The search looks among 11 crystals that contain hafnium for one with an effective electron mass of 0.9 mₑ, to within 0.1 mₑ. Candidates are calculated one after the other with r2SCAN in the unnamed code. Earlier calculations provide the band gap for all candidates, shown in the table.

```
candidate   structure  band gap (eV)
HfSi3Ge2N8         Cc          3.545
Zr3HfO8          R-3m          3.922
HfS2         P4_2/nmc          1.055
HfO2         P4_2/nmc          5.265
HfSe2        P4_2/nmc          0.503
Ca2Hf2S3O3       Fmm2          2.055
Hf3SnO8          Cmmm          2.705
BaHfAl2O6         R32          3.785
SrSc2HfO6      P4/mmm          2.053
HfO2           Pca2_1          4.943
Hf3TiO8          Cmmm          2.059
```

Among crystals that contain hafnium, a larger band gap has mostly gone with a larger effective electron mass in earlier results, and the search uses this as a guide. The first candidate is Ca2Hf2S3O3, with an effective electron mass of 0.5 mₑ. To bring the value up, a crystal with a larger band gap is chosen: HfSi3Ge2N8, at 3.545 eV. It gives 0.4 mₑ. Contrary to the rule of thumb, HfSi3Ge2N8 took the value further from the target. The band gap is evidently not the only factor, and the search goes on. Since the value is too low, the search turns to a larger band gap, choosing HfO2 (Pca2_1) (4.943 eV). It gives 2.0 mₑ. Joining the last two results with a straight line points to a band gap of roughly 3.982 eV. Of those left, Zr3HfO8, at 3.922 eV, is nearest. It gives 0.9 mₑ. With this result the target is met, and the search among the crystals is complete.